Here we search 8 crystals of four elements for a band gap of 5.99 eV within 0.20 eV. We run HSE06 calculations in the unnamed plane-wave code, one candidate after the other. Keep in mind that the structures were not relaxed with the same method: the relaxation was done with r2SCAN+rVV10. The table below lists the mean atomic mass of each candidate, which is already known.

| candidate | structure | mean atomic mass (u) |
|---|---|---|
| PtIClO8 | R3 | 44 |
| CuCNO | Cm | 26 |
| NaCNO | Cm | 16 |
| AgPbSBr | P4/nmm | 107 |
| GeSnPb6Se8 | Cm | 129 |
| W4Te3Se3S2 | P3m1 | 118 |
| NbSnSe2S2 | P-3m1 | 72 |
| ScGe2SbS5 | P3m1 | 52 |

We can use what is known about crystals of four elements. In earlier results, those with a higher mean atomic mass mostly had a smaller band gap, and we choose the next candidate accordingly.

We start with W4Te3Se3S2. Its band gap is 0.28 eV. To bring the result up, we pick a crystal with a lower mean atomic mass, namely NaCNO at 16 u. The calculation gives 6.13 eV. This crystal meets the target of 5.99 eV within the tolerance, so it is the one we were looking for. The search took two runs.